How the strain normal to the plane of ZnAlInTe2S2 (C2) depends on biaxial strain in the (100) plane: status of the search

For ZnAlInTe2S2 (C2), I want to know at which biaxial strain in the (100) plane the strain normal to the plane equals -0.8 % to within 0.2 %. I run GPAW 26.7.0 with r2SCAN at a series of settings to find out. I have set up calculations at -1.6, -0.8, +0.8 and +1.6 % only. Settings between these values are not possible.

I started at -0.8 %, which gives 0.8 %.

The value so far was too high. Since a crystal that is stretched in a plane usually gets thinner across it, I moved to +0.8 %, on the side this points to, and obtained -0.8 %.

This result lies within the tolerance, and I ended the search at this point.